Target: an effective hole mass of 1.79 mₑ, within 0.09 mₑ. Candidates: 9 crystals that contain tin. Method: WC in SIESTA 5.4.2, one candidate per run. Values of band gap for each candidate, from earlier calculations, are listed below.

| candidate | structure | band gap (eV) |
|---|---|---|
| MgSnO3 | R-3 | 2.4 |
| TiSnPb2O6 | R3m | 2.5 |
| SnPbSeS | R3m | 0.4 |
| Ba2ZrSnO6 | Fm-3m | 3.7 |
| Cs2GeSnBr6 | P4/m | 0.4 |
| BaZr2SnO6 | Amm2 | 3.1 |
| SiGe2SnO8 | P-1 | 1.2 |
| Si5Sn3 | P-43m | 0.4 |
| SnSiO4 | I4_1/amd | 1.8 |

Earlier results show that effective hole masses of crystals that contain tin mostly rise with their band gaps. The choice of candidates follows this.

The first candidate is BaZr2SnO6. Its effective hole mass comes out as 2.86 mₑ. The result exceeds the target. The next candidate has a smaller band gap: SnSiO4 (1.8 eV), which gives 2.33 mₑ. Too high. Moving to a smaller band gap, the next run is SiGe2SnO8 (band gap 1.2 eV), with a result of 1.46 mₑ. The search ends without a match. Based on the results so far and the selection rule, the wanted crystal should have a band gap between 1.2 eV and 1.8 eV, but none of the remaining candidates falls in that range. The closest result was that of SiGe2SnO8, at 1.46 mₑ.